Task: find the pressure at which the volume per atom of SnBiSbS4 (I-4m2) reached 23.7 Å³, within 0.1 Å³. Calculations were run with PET-OMAD-S in UPET. Runs were possible only at 0, 1, 2 and 3 GPa.

Started at 0 GPa. Result: 24.5 Å³.

The value so far was too high. Since pressure lowers the volume per atom, the next run used 2 GPa, on the side this pointed to, and gave 23.7 Å³.

This result was close enough to the target of 23.7 Å³, within the tolerance, and the search was finished.